# Searching crystals that contain titanium for a wanted shear modulus

Here we search 12 crystals that contain titanium for one whose shear modulus comes to 32.96 GPa within 2.00 GPa. Calculations with PET-OMat-S in UPET are run for one candidate at a time.

Before starting, it helps to look at the formation energy of the candidates, which earlier calculations have already provided.

```
candidate   structure  formation energy (eV/atom)
Ti3Co          P4/mmm                      -0.203
ZrTiSi          P-62m                      -0.775
Ti3CN2           Immm                      -1.510
Ti3PtSi4           Pm                      -0.592
ZrTiVSi6           P2                      -0.464
TiGaNiRu         P4mm                      -0.528
Ti2RuSi2       P4/mbm                      -0.798
TiIn2CoN4       P-6m2                      -0.105
TiNbSiGe         Pmmm                      -0.362
Ti3WSi2Ge2         Pm                      -0.327
Ti5Te2Se2        C2/m                      -0.882
TiNbAl2          Pmmm                      -0.372
```

A useful guide here comes from earlier results for crystals that contain titanium. In these, a higher formation energy is mostly found together with a lower shear modulus, and we chose candidates accordingly.

We begin the search with Ti3PtSi4 and obtain a shear modulus of 53.52 GPa.

We need to bring the value down, so the next crystal should have a higher formation energy. We pick TiNbAl2 (-0.372 eV/atom) and get 59.90 GPa.

The result for TiNbAl2 does not fit the rule of thumb, since it lies further from the target than before. More than the formation energy must play a part, so we keep searching. We need to bring the value down, so the next crystal should have a higher formation energy. We pick Ti3Co (-0.203 eV/atom) and get 51.19 GPa.

The result is above the target. Following the rule of thumb, we turn to a higher formation energy and try TiIn2CoN4 (-0.105 eV/atom), which gives 31.84 GPa.

This crystal fulfils the target of 32.96 GPa. It is the one we were looking for, found after four runs.